Volume per atom of ZnO (wurtzite) as a function of pressure

The question here is at which pressure the volume per atom of ZnO (wurtzite) comes within 0.03 Å³ of 11.15 Å³. I answered it with PET-MAD-S 1.6+D3(BJ) calculations in UPET. Only the settings 0, 2.5, 5 and 7.5 GPa are open to calculation here.

My first run was at 0 GPa, and the result is 11.68 Å³. The current value is too high. From physics, pressure lowers the volume per atom. The next setting is therefore 2.5 GPa, and there the value is 11.50 Å³.

A straight line through the two latest runs points to about 7.4 GPa. The nearest available setting is 7.5 GPa, where I obtained 11.16 Å³. This is within the tolerance, so I ended the search here.